Crystals that contain hafnium with a specified effective electron mass

The task is to find, among 13 crystals that contain hafnium, one with an effective electron mass within 0.020 mₑ of 0.655 mₑ. Each candidate requires a separate TASK calculation in GPAW. The geometries were taken from a prior relaxation with r2SCAN.

For each candidate, the minimum direct gap is available from earlier calculations. The values are these:

| candidate | structure | minimum direct gap (eV) |
|---|---|---|
| Mg2HfGeO6 | R3 | 6.114 |
| SrCaHf2O6 | Imm2 | 5.590 |
| SrHfO3 | cubic perovskite | 5.440 |
| HfSi2PbO8 | Imm2 | 2.493 |
| Hf2SiSnO8 | I-4m2 | 5.230 |
| Zr3HfO8 | P-42m | 5.442 |
| HfRuTe | half-Heusler | 0.863 |
| HfZnN2 | R-3m | 3.483 |
| HfTiPt2S8 | C2/m | 1.094 |
| Zr3HfSe8 | P-43m | 1.422 |
| MgHfCdGeO6 | R3 | 4.710 |
| HfGeO4 | Cmmm | 2.982 |
| Ba2HfTiO6 | Fm-3m | 3.312 |

Rule from earlier results, limited to crystals that contain hafnium: a larger minimum direct gap mostly goes with a larger effective electron mass. This rule guides the choice. Starting with Mg2HfGeO6, the calculated effective electron mass is 0.892 mₑ. The result exceeds the target. The next candidate has a smaller minimum direct gap: Ba2HfTiO6 (3.312 eV), giving 0.789 mₑ. Too high. Next: HfSi2PbO8, with a smaller minimum direct gap (2.493 eV). Result: 0.350 mₑ. A linear estimate gives about 3.062 eV for the minimum direct gap required. Among the candidates not yet calculated, HfGeO4 is closest at 2.982 eV. Its result is 0.389 mₑ. No untried candidate has a minimum direct gap in the interval from 2.982 eV to 3.312 eV, which is where the results and the search rule put the wanted crystal. The search therefore stops here, after four runs. Of the crystals computed, Ba2HfTiO6 came closest, with 0.789 mₑ.